Finding a crystal with the wanted product of resistivity and mean free path among crystals of the CsCl type that contain magnesium

This page records a search among 8 crystals of the CsCl type that contain magnesium for a product of resistivity and mean free path of 15.82 ×10⁻¹⁶ Ω m² (tolerance 0.10 ×10⁻¹⁶ Ω m²). Calculations were done one by one with r2SCAN in the unnamed plane-wave code.

The volume per atom of each candidate is already known from earlier calculations, and I list it in the table below.

\begin{tabular}{lr}
\hline
candidate & volume per atom (Å³) \\
\hline
MgRh & 14.8 \\
MgAg & 18.0 \\
YMg & 27.8 \\
MgAu & 17.5 \\
LiMg & 20.2 \\
MgSc & 23.3 \\
MgPd & 15.7 \\
LaMg & 31.4 \\
\hline
\end{tabular}

In earlier results for crystals of the CsCl type that contain magnesium, the product of resistivity and mean free path is mostly larger when the volume per atom is larger. This trend guides the choice.

I started with MgPd, which gives 8.06 ×10⁻¹⁶ Ω m².

To bring the value up I chose LaMg, with a larger volume per atom (31.4 Å³). It gives 15.88 ×10⁻¹⁶ Ω m².

This is the crystal I was looking for, so the search ends here.